## Searching calcium-doped crystals for a given change in volume per atom

The question is which of 8 calcium-doped crystals has a change in volume per atom of -1.419 %, within 0.200 %. The change in volume per atom is calculated with rigid-ion Morse in LAMMPS, for one candidate at a time. The following table collects known values. It lists the distance to the site's neighbours of each candidate, as found in earlier calculations.

```
candidate	crystal structure	defect	mean distance to neighbours (Å)
BaO	NiAs type	Ca-doped, cell of 36 atoms	2.58
Sr3Ti2O7	I4/mmm	Ca-doped, cell of 48 atoms	2.74
SrO	rock salt	Ca-doped, cell of 32 atoms	2.48
Ba4Zr3O10	I4/mmm	Ca-doped, cell of 34 atoms	2.86
Sr2ZrTiO6	I4/m	Ca-doped, cell of 40 atoms	2.83
NiO	R-3m	Ca-doped, cell of 28 atoms	2.24
MgO	rock salt	Ca-doped, cell of 54 atoms	2.24
ZnO	wurtzite	Ca-doped, cell of 36 atoms	2.22
```

Among calcium-doped crystals, the distance to the site's neighbours and the change in volume per atom mostly move in opposite directions. So a larger distance to the site's neighbours points to a smaller change in volume per atom. This guides the next choice.

The search starts with Ca-doped ZnO. It gives 2.552 %. The value is too high. So the search moves to a larger distance to the site's neighbours. The next candidate is Ca-doped Sr3Ti2O7 (2.74 Å), which gives -0.540 %. This is too high. So the next candidate should have a larger distance to the site's neighbours. It is Ca-doped Ba4Zr3O10, with a distance to the site's neighbours of 2.86 Å. It gives -1.220 %. This crystal fits. Three runs were made in all.